We searched among 14 crystals that contain tantalum for one with a density of 14.88 g/cm³, within 0.30 g/cm³, calculating the density with PBEsol in Quantum ESPRESSO for one candidate at a time.

For all candidates, the mean atomic mass is available in advance and is summarized below.

```
candidate            mean atomic mass (u)
TaFe2 (cubic Laves)                    98
TaNbC2 (P4/mmm)                        74
ZrTaSi2 (Immm)                         82
TiTaVC2 (R3m)                          61
TiTaAl2 (Amm2)                         71
LiTaNbAgO6 (R3)                        48
TaNbC (P3m1)                           95
Ti3Ta2CuPt4 (P4mm)                    135
Na2TaNbO6 (P4/m)                       42
HfTa2N3 (P-6m2)                        97
NaLiTa2O6 (Pmm2)                       49
Ta2O5 (Pmmn)                           63
TaVN2 (P321)                           65
TaNbRu2O8 (Immm)                       50
```

For crystals that contain tantalum, a higher mean atomic mass has mostly been found alongside a higher density in earlier results, which informed the order in which candidates were examined.

1. We began with NaLiTa2O6, for which the calculation yields 6.57 g/cm³.
2. This is below the target, so we turned to a crystal with a higher mean atomic mass, namely Ti3Ta2CuPt4 (135 u), which gives 14.87 g/cm³.

This candidate is accordingly the crystal in question, which brought the search to an end.